## Finding the strain along [010] under uniaxial stress at which Ga2InN3 (Cm) reaches a set band gap

This search looks for the strain along [010] under uniaxial stress that gives Ga2InN3 (Cm) a band gap of 0.61 eV, within 0.01 eV. All runs use PBEsol in VASP 6.6.1. The available settings are -3, -2, -1 and 0 %. No others can be run.

Run 1, at 0 %: 0.64 eV. An extreme setting was used for the first run. The value it gave was too high. The search can only move one way from there. −2 % came next. It gave 0.57 eV.

A straight line through the last two runs reaches the target at about −0.9 %. The nearest available setting is −1 %. It gives 0.61 eV. This is close enough. The search is complete after three runs.